Target: a density of 9.04 g/cm³ for Ni5Pt2IrSi8 (Pm), with a tolerance of 0.03 g/cm³. We vary the biaxial strain in the (001) plane and calculate each case with PET-MAD-S 1.6 in UPET 0.3.1. The settings we can actually compute are -2.4, -1.2, 0, +1.2 and +2.4 %, and no others.

The first calculation is at 0 %, and it gives 8.76 g/cm³. The value so far is too low. Since stretching a crystal usually lowers its density, the next setting to try is -1.2 %, and it gives 8.91 g/cm³.

Fit a straight line to the last two results and the target lands at roughly -2.2 %. At -2.4 %, the nearest setting, we get 9.05 g/cm³. That lands within the tolerance around the target 9.04 g/cm³, and we stop.